**Films with (110) faces that contain silicon: a search by surface energy**

Goal: a surface energy of 0.83 J/m², within 0.06 J/m². Candidates: 12 films with (110) faces that contain silicon. Method: PBEsol in the unnamed code, one candidate per run.

The mean nearest-neighbour distance of every candidate is known from earlier calculations. Here they are.

```
candidate      crystal structure    film  mean nearest-neighbour distance (Å)
MnFePdSi(110)              F-43m   8.2 Å                                2.427
HfPtSi(110)                 Pnma  10.0 Å                                2.494
ScVSi4(110)                 F222   6.2 Å                                2.475
TiSiGe(110)                 Fdd2   8.5 Å                                2.552
Cu2SiS3(110)              Cmc2_1   5.4 Å                                2.143
Zr3Si(110)                P4_2/n   7.7 Å                                2.735
CdSiP2(110)                I-42d  14.0 Å                                2.302
NiSi(110)                  P2_13   9.5 Å                                2.293
WMoSi4(110)                 Imma   7.8 Å                                2.463
PdPtSiGe(110)             Pmc2_1   9.3 Å                                2.440
IrRuSi2(110)              P4/mmm  10.5 Å                                2.456
SiO2(110)                 rutile  14.8 Å                                1.741
```

The rule for films with (110) faces that contain silicon is simple. A larger mean nearest-neighbour distance mostly comes with a higher surface energy. So mean nearest-neighbour distance guides the search.

Start with PdPtSiGe(110). The result is 1.18 J/m². The value is too high. A smaller mean nearest-neighbour distance should help, so we try CdSiP2(110) (2.302 Å). It gives 0.81 J/m². This is the crystal we were looking for.